### Finding the strain along [001] under uniaxial stress that gives In3Au2Pd2Sn (Amm2) a chosen density

Suppose we need the density of In3Au2Pd2Sn (Amm2) to be 11.42 g/cm³, within 0.01 g/cm³. We find the strain along [001] under uniaxial stress that achieves this by calculating with PBEsol in SIESTA 5.4.2 at one setting after another. Only a fixed set of settings is available for the runs, namely -1.2, 0, +1.2 and +2.4 %.

The first run, at +2.4 %, gives 11.32 g/cm³. The result so far is too low. Since stretching a crystal usually lowers its density, the next setting should lie on the side that corrects this, so we ran 0 %, which gave 11.39 g/cm³. A straight line through the last two runs reaches the target at about -1.0 %. The nearest available setting is -1.2 %, which gives 11.42 g/cm³. This result meets the target within the tolerance, so we stopped the search at this point.

For reference, all of these runs are collected in the following table, in the order they were carried out.

```
strain (%)  density (g/cm³)
2.4                   11.32
0                     11.39
-1.2                  11.42
```